The aim is to find, among 9 crystals of space group Pnma, a crystal whose electronic permittivity comes to 8.8 within 0.2. The electronic permittivity of one candidate at a time is calculated with PBE+D3(BJ) in VASP. The table below shows the minimum direct gap of every candidate, as known from earlier calculations.

```
candidate,minimum direct gap (eV)
BiSI,1.777
BaCl2,5.050
BaI2,3.288
BiSCl,1.895
AlHO2,5.879
BiSBr,1.982
SbOF,3.452
HgO,1.479
SbSBr,1.802
```

In earlier results for crystals of space group Pnma, a lower electronic permittivity mostly appears together with a larger minimum direct gap, and the search used this relation to decide which candidates to calculate.

The search begins with AlHO2, and the calculation gives 3.1. To bring the value up, the search turns to BiSBr, which has a smaller minimum direct gap of 1.982 eV. Its result is 8.7. That result matches the target of 8.8, so this crystal is the one that was sought.